For In2AsP (P-4m2), the volume per atom is to be brought to 26.766 Å³ within 0.010 Å³ by choosing the strain along [001] under uniaxial stress. Runs use PBEsol in GPAW 26.7.0. The choice is restricted to 0, +0.75, +1.5 and +2.25 %.

A first run is made at 0 %. It gives 26.619 Å³.

+1.5 % is tried next because the value so far is too low and stretching a crystal usually gives it more volume. The result is 26.737 Å³.

That moved towards the target without reaching it, so the next run goes further, to +2.25 %. It gives 26.810 Å³.

No setting meets the tolerance. The target of 26.766 Å³ lies between the results for +1.5 % and +2.25 %, which are neighbouring settings, but neither is close enough. The nearer is +1.5 %, at 26.737 Å³. A straight line between the two results reaches 26.766 Å³ at about +1.80 %.